Using PBEsol in VASP, I searched for the biaxial strain in the (001) plane at which the mean nearest-neighbour distance of BaAl4 (I4/mmm) equals 2.8419 Å, within a tolerance of 0.0010 Å. Please keep in mind that the runs are restricted to -1.5, -0.75, 0, +0.75 and +1.5 %.

The starting point was 0 %, where the result was 2.8356 Å. It is known that stretching a crystal usually moves its atoms apart. As the value was too low, the next run used +1.5 %, and the result was 2.8476 Å. A linear estimate based on the last two runs gives about +0.79 %, so I took the nearest available setting, +0.75 %. It gave 2.8415 Å. As this is within the tolerance, no further runs were needed. The search took three runs in total.